For TaVO5 (Pmc2_1), the biaxial strain in the (001) plane is varied until the minimum direct gap comes to 2.025 eV within 0.020 eV, with each run calculated by LAK in VASP 6.6.1. Before these calculations, all structures were relaxed with PBEsol. For now, the runs are limited to the settings 0, +1.5, +3 and +4.5 %.

A first run at 0 % comes out at 2.259 eV.

Starting from an end setting gave a result that is too high. The search therefore proceeds in the one direction left open, to +3 %, where the result is 2.017 eV.

Being within the tolerance, this result concludes the search.

By interpolation, the value would be exactly 2.025 eV at about +2.90 %.